My target is a Grüneisen parameter of 1.22 for LiZnP (half-Heusler), with a tolerance of 0.01. I vary the pressure and calculate each setting with PBEsol in VASP. My runs are restricted to 0, 3, 6 and 12 GPa.

My first calculation was at 12 GPa. The result is 1.15.

First run: extreme setting, value too low. Remaining settings lie on one side. Run at 6 GPa gives 1.22. This result lies within the tolerance, and I ended the search at this point.